### Finding a crystal with a set electron affinity among films with (010) faces

This search covers 11 films with (010) faces. The target is an electron affinity of 1.9 eV, with a tolerance of 0.1 eV, and I calculate the candidates singly with PBE in SIESTA. Here are the known values of the band gap for the candidates, taken from earlier calculations.

```
candidate	crystal structure	film	band gap (eV)
HfSn3O8(010)	Cmmm	6.9 Å	1.41
LiAg3Br4(010)	C2/m	10.2 Å	1.46
BaCl2(010)	Pnma	4.7 Å	6.07
Ba2LaTaO6(010)	C2/m	12.1 Å	2.72
Mg2Cd3Te4Se(010)	Cm	6.9 Å	1.99
MgZn2O3(010)	Imm2	14.7 Å	1.70
AlGa5As6(010)	Cm	12.2 Å	1.06
TlAgTe(010)	Pnma	7.4 Å	1.00
BiSb3Te4Se2(010)	Cm	4.2 Å	1.49
BaGa2As2(010)	P2_1/c	10.1 Å	0.60
ZrO2(010)	P2_1/c	7.9 Å	2.41
```

I used a trend from earlier results for films with (010) faces. Those with a larger band gap mostly have a smaller electron affinity.

The first candidate is TlAgTe(010), with an electron affinity of 3.6 eV. Since the result is too high, I moved to Ba2LaTaO6(010), whose band gap is larger at 2.72 eV. The result is 1.8 eV. With this result, I have found the crystal I was looking for, after two runs.